**The density of crystals of space group R3m that contain arsenic: locating a crystal with a wanted value**

Here it is shown how one of 13 crystals of space group R3m that contain arsenic can be found with a density within 0.10 g/cm³ of 4.58 g/cm³. Each calculation is made with MACE-MPA-0 in MACE and covers a single candidate. Each candidate has a known mean atomic mass, and these values are listed in the following table.

```
candidate	mean atomic mass (u)
Al4Ga3As7	60.1
Al4Sb2AsN	55.0
Ga2In3AsP4	68.3
Al2In3SbAs4	82.0
ScBAsP	40.4
LaLuBiAs	149.4
Al3In2SbAs4	73.2
Ga5AsP4	54.7
Ga3InAs4	78.0
AlGaIn2As3P	72.8
ZnIrAs2	101.9
AlAsO3	30.0
Y2Ni3AsCl	66.3
```

For crystals of space group R3m that contain arsenic, the mean atomic mass and the density have mostly risen together in earlier results: a higher mean atomic mass went with a higher density. The next candidate is chosen on this basis. First, ScBAsP is calculated, and a value of 3.65 g/cm³ is found. The result lies below the target. For this reason Al4Ga3As7 is taken next, as its mean atomic mass is higher (60.1 u). A value of 4.25 g/cm³ is obtained. If a straight line is drawn through the last two results, the target is expected at a mean atomic mass of about 70.9 u. The closest candidate left is AlGaIn2As3P (72.8 u), for which 4.70 g/cm³ is obtained. From the last two results, a straight line suggests a mean atomic mass of about 69.4 u. The candidate closest to this is Ga2In3AsP4, with 68.3 u, and a value of 4.54 g/cm³ is found. With this crystal the target is reached, so no further candidates need to be calculated.